Searching point defects in crystals that contain sulfur for a given change in volume per atom

Which of 12 point defects in crystals that contain sulfur has a change in volume per atom of -6.0 %, within 0.1 %? The change in volume per atom is calculated for one candidate at a time, with LDA in CP2K.

For each candidate, the distance to the site's neighbours is already available from earlier calculations.

<table>
<tr><th>candidate</th><th>crystal structure</th><th>defect</th><th>mean distance to neighbours (Å)</th></tr>
<tr><td>GeSb2Te3S</td><td>R3m</td><td>Cl-doped, cell of 28 atoms</td><td>2.9403</td></tr>
<tr><td>Mo2Te3S</td><td>Cm</td><td>16.7% P</td><td>2.3989</td></tr>
<tr><td>ZrGeSeS3</td><td>P3m1</td><td>8.33% P</td><td>2.5305</td></tr>
<tr><td>GaIn3Se2S2</td><td>P3m1</td><td>As-doped, cell of 32 atoms</td><td>2.5828</td></tr>
<tr><td>Bi3Te2S</td><td>P-3m1</td><td>Se-doped, cell of 48 atoms</td><td>2.8939</td></tr>
<tr><td>MgSnTeS</td><td>R3m</td><td>As-doped, cell of 52 atoms</td><td>2.7322</td></tr>
<tr><td>Sb2SeSI2</td><td>Pmc2_1</td><td>Bi-doped, cell of 24 atoms</td><td>2.9699</td></tr>
<tr><td>Sn3SeS5</td><td>P3m1</td><td>5% Cl</td><td>2.7388</td></tr>
<tr><td>Cd2SeS</td><td>R3m</td><td>12.5% P</td><td>2.4788</td></tr>
<tr><td>GaS</td><td>R-3m</td><td>Bi-doped, cell of 52 atoms</td><td>2.6017</td></tr>
<tr><td>TiSeS</td><td>P3m1</td><td>16.7% Sb</td><td>2.8896</td></tr>
<tr><td>Zr2SeS3</td><td>P3m1</td><td>8.33% As</td><td>2.6329</td></tr>
</table>

Earlier results indicate that, for point defects in crystals that contain sulfur, the change in volume per atom is mostly larger where the distance to the site's neighbours is larger. The choice of candidates follows this pattern. First in line is ZrGeSeS3 with 8.33% P, with a calculated value of -1.1 %. The result lies above the target. The next candidate therefore has a smaller distance to the site's neighbours: Mo2Te3S with 16.7% P, at 2.3989 Å, which gives -6.1 %. With this result, the search has found its crystal after two runs.